## Target Fermi velocity for Pt3Rh (Cu3Au type): search over biaxial strain in the (001) plane

Goal: a Fermi velocity of 3.60 ×10⁵ m/s for Pt3Rh (Cu3Au type), within 0.01 ×10⁵ m/s, by varying the biaxial strain in the (001) plane. All runs use r2SCAN in the unnamed code. Each run must use one of the following settings: -1.2, 0, +1.2 and +2.4 %.

The first run, at +1.2 %, gives 3.50 ×10⁵ m/s. This is too low, and one run does not show which way to go, so a second run is made at +2.4 %. It gives 3.42 ×10⁵ m/s. From a straight line through the last two results, the target lies near -0.3 %. At 0 %, the closest available setting, the result is 3.58 ×10⁵ m/s. Continuing in the same direction to -1.2 % gives 3.60 ×10⁵ m/s. With this result inside the tolerance, the search for 3.60 ×10⁵ m/s is complete.